## Search among crystals that contain mercury for a target volume per atom

Among 10 crystals that contain mercury, the one with a volume per atom of 11.6 Å³, within 0.8 Å³, is sought. The volume per atom is calculated with PET-MAD-S 1.6 in UPET 0.3.1 for one candidate at a time. Known values of the mean atomic mass for the candidates are collected in the table below.

| candidate | structure | mean atomic mass (u) |
|---|---|---|
| HgPbF3 | R3c | 93 |
| HgGeO3 | R32 | 64 |
| Cd4Hg3Te6Se | R3m | 135 |
| CdHgC2N4 | P-3m1 | 49 |
| Hg2Pt | P4/mmm | 199 |
| Hg2TeSe | Pmc2_1 | 152 |
| Cs2CdHgF6 | Fm-3m | 69 |
| MgHgSe2 | P-6m2 | 96 |
| MgZn3Hg2Se6 | Cc | 91 |
| SrHgCl3 | R3c | 79 |

In earlier results for crystals that contain mercury, the volume per atom is mostly larger when the mean atomic mass is higher. The selection of candidates is based on this.

For HgPbF3, the first candidate, the calculated volume per atom is 17.4 Å³. This result is above the target, so a crystal with a lower mean atomic mass is taken next: HgGeO3, whose mean atomic mass is 64 u. It gives 11.7 Å³. With this result inside the tolerance, the crystal is identified as the one sought, after two runs.